Strain along [100] under uniaxial stress required for a given volume per atom in Sr3Fe2CuO6 (P4/mmm)

Task: find the strain along [100] under uniaxial stress at which Sr3Fe2CuO6 (P4/mmm) has a volume per atom of 14.268 Å³ (tolerance 0.006 Å³). Calculations are run with MACE-MPA-0 in MACE 0.3.16. The available settings are limited to 0, +0.75, +1.5 and +2.25 %.

Starting at 0 %, a value of 14.223 Å³ is found. Because stretching a crystal usually gives it more volume, and the value obtained so far is too low, the search was moved to +0.75 %. This run gave 14.264 Å³. This meets the target of 14.268 Å³ within the tolerance. No further runs were made.